The question: at which pressure does the lattice parameter a of Co3Ru2Si10 (R-3m) reach 3.72 Å, within 0.01 Å? We answer it with AM05 calculations in SIESTA 5.4.2. The available settings are 0, 2.5, 5 and 10 GPa. No other values can be run.

First run: 0 GPa. Result: 3.76 Å.
We try 5 GPa next, because the value is too high and pressure usually shortens the lattice parameters. The run gives 3.72 Å.
That is close enough to 3.72 Å. We stop here.